Here the search runs over 14 crystals that contain nickel. The aim is an effective electron mass of 2.09 mₑ, within 0.10 mₑ, and each candidate is calculated separately with PBEsol in GPAW. Earlier calculations give the band gap of every candidate. These values are collected in the following table.

```
candidate       structure  band gap (eV)
Hf2NiPtGe2            R3m            0.7
Y2Ni2SiTe             R3m            0.4
K4MgNi3F12          Im-3m            0.4
NiSiBi2O6              R3            1.1
TiNiSi       half-Heusler            0.8
RbKNiF6             F-43m            1.7
MgNiF4               Cmmm            1.3
NiO                  R-3m            0.7
Sr2NiPtO6           P-3m1            0.8
MnNiO3                R-3            0.8
LuNiP        half-Heusler            0.5
HfNiSi       half-Heusler            0.7
Hf4Ni4Ge3Sn         P-43m            0.5
Li2NiH4            I4/mmm            0.4
```

Among crystals that contain nickel, a larger band gap has mostly gone together with a larger effective electron mass in earlier results, and the search makes use of this. For NiSiBi2O6, the first candidate, the calculation gives an effective electron mass of 1.53 mₑ. To bring the value up, we move to a larger band gap and take MgNiF4, at 1.3 eV. The calculation gives 2.08 mₑ. With this, the crystal that matches the target of 2.09 mₑ has been found.